At which share of Nb replaced by V does the distance to the site's neighbours of TaNbC (P3m1) reach 2.191 Å, within 0.006 Å? This is determined here through PET-OMAD-S calculations in UPET 0.3.1. The admissible settings are limited to 0, 11.11, 16.67 and 25 %.

Starting at 11.11 %, the value obtained is 2.088 Å.

The value falls short of the target, and one run alone does not indicate the direction of change. A second run at 0 % yields 2.188 Å. This meets the target within the tolerance. The search concludes after two runs.